## A search over biaxial strain in the (001) plane for the wanted mean nearest-neighbour distance of HfN (zinc blende)

Take HfN (zinc blende). We change its biaxial strain in the (001) plane until the mean nearest-neighbour distance is 2.112 Å, within 0.002 Å. The calculations are PBEsol, done in VASP. Nothing between the listed points is computed. The available settings are -2.4, -1.2, 0, +1.2 and +2.4 %.

The first run is at 0 %. It gives 2.105 Å. The value came out too low. What we know is that stretching a crystal usually moves its atoms apart. So +2.4 % is the sensible next step. It gives 2.122 Å. Draw a straight line through the last two runs. It hits the target at about +1.0 %. The nearest setting we can use is +1.2 %, and it gives 2.113 Å. That does it. At +1.2 % we get 2.113 Å, which counts as 2.112 Å. We needed three runs.